The aim here is to find the pressure at which MoTe2O9 (P-3m1) has a lattice parameter c of 6.491 Å to within 0.004 Å. We address this with PBEsol in VASP 6.6.1. Runs are available at 0, 3, 6 and 9 GPa and at no other settings.

Beginning at 0 GPa, we find 6.548 Å. The value so far is too high. Since pressure usually shortens the lattice parameters, the next run moved to 6 GPa, which gave 6.490 Å.

This is close enough to 6.491 Å to satisfy the tolerance, and the search stops at this point. An interpolation between the runs places a value of exactly 6.491 Å at roughly 5.90 GPa.